# Search for a target density among crystals of three elements

The aim was to find which of 13 crystals of three elements has a density of 5.829 g/cm³, within 0.100 g/cm³. Candidates were calculated one after another using PBE+D3(BJ) in VASP.

The following table lists the mean atomic mass, which is known for every candidate.

| candidate | structure | mean atomic mass (u) |
|---|---|---|
| LiMgAs | P4/nmm | 35.39 |
| Mg3H4Se5 | P-3m1 | 39.32 |
| NbPtS4 | C2/m | 69.37 |
| TaMnS4 | P-6m2 | 60.69 |
| MgZnBr4 | C2/m | 68.22 |
| Zn2SeS | Pmn2_1 | 60.45 |
| TiSnS4 | C2/m | 49.14 |
| MgB2F8 | P-3m1 | 17.99 |
| Hf3Se2S4 | Cm | 91.29 |
| SnTeSe | P3m1 | 108.43 |
| Zr2TeSe3 | Cm | 91.16 |
| LuIO | P4/nmm | 105.96 |
| ZrHf4Se10 | P-3m1 | 106.33 |

Earlier results for crystals of three elements show that those with a higher mean atomic mass mostly have a higher density. This trend guides the choice of candidates.

The first calculation, for MgZnBr4, gave 4.392 g/cm³. The value was too low. The next candidate, Hf3Se2S4, has a higher mean atomic mass of 91.29 u, and it gave 6.749 g/cm³. A straight line through the last two results puts the target at a mean atomic mass of about 82.29 u. Of the remaining candidates, Zr2TeSe3 comes nearest, at 91.16 u, and it gave 5.928 g/cm³. It is therefore the crystal that was looked for. The search required three runs.